At which biaxial strain in its plane does the band gap of W2Mo2Te4Se3S (single layer) reach 1.570 eV, within 0.020 eV? Calculations with GLLB-SC in GPAW 26.7.0 answer this. The crystal structures were relaxed beforehand with r2SCAN. The accessible settings are limited to 0, +0.5, +1 and +1.5 %.

First run: 0 %, with 1.807 eV. Since the first run, at an extreme setting, came out too high, only the settings on one side remain. Setting +1 % follows and gives 1.581 eV. The result is within the tolerance, so the search stops here, after two runs.